The pressure is varied until the density of GaIn3Se3S (P3m1) lies within 0.06 g/cm³ of 5.37 g/cm³. The density is obtained with r2SCAN+rVV10 in VASP 6.6.1. Only the settings 0, 2, 4 and 8 GPa are available for calculation.

The search starts at 2 GPa, which gives 5.48 g/cm³. The search has so far given a value that is too high. We used the fact that pressure raises the density to choose the next setting. That setting is 0 GPa. The result is 5.17 g/cm³. The search stops at the neighbouring settings 0 GPa and 2 GPa. The target of 5.37 g/cm³ lies between the two results. Neither of them is within the tolerance. We report 2 GPa as the closest, with 5.48 g/cm³. A straight-line estimate between the two gives about 1.3 GPa.